### Finding the biaxial strain in the (100) plane that gives TiSi3Sn2O12 (P2) a wanted density

At which biaxial strain in the (100) plane does the density of TiSi3Sn2O12 (P2) reach 3.37 g/cm³, within 0.01 g/cm³? We answer this with PBEsol calculations in the unnamed code. Keep in mind that runs can be done at -1, 0, +1 and +2 % and nowhere in between.

At 0 %, the first result is 3.43 g/cm³. So far the result is too high. We know that stretching a crystal usually lowers its density, so we move to +2 % and get 3.32 g/cm³.

A straight line through the last two runs reaches the target at about +1.1 %. The nearest available setting is +1 %, which gives 3.37 g/cm³. This meets the target within the tolerance, and the search ends.